Tuning the mean nearest-neighbour distance of Ag5AsBr2 (R-3m) through the pressure

For Ag5AsBr2 (R-3m), where does the mean nearest-neighbour distance hit 2.687 Å, to within 0.001 Å, as we vary the pressure? We find out with PET-OMAD-S in UPET. Keep in mind, though, that runs are possible at 0, 0.5, 1 and 1.5 GPa and nowhere in between.

We start at 0 GPa, which gives 2.697 Å. What we have so far is too high. Physics helps here: pressure usually brings the atoms closer together. Following that, the next setting is 0.5 GPa, and it gives 2.690 Å.

Since the last step went the right way without reaching the target, 1 GPa is next, and it gives 2.685 Å. So 0.5 GPa and 1 GPa sit next to each other in the list of settings, and the target, 2.687 Å, falls between their results, yet neither is close enough. The best we can do is 1 GPa, which gives 2.685 Å. Drawing a straight line between the two results, the target would be reached at about 0.80 GPa.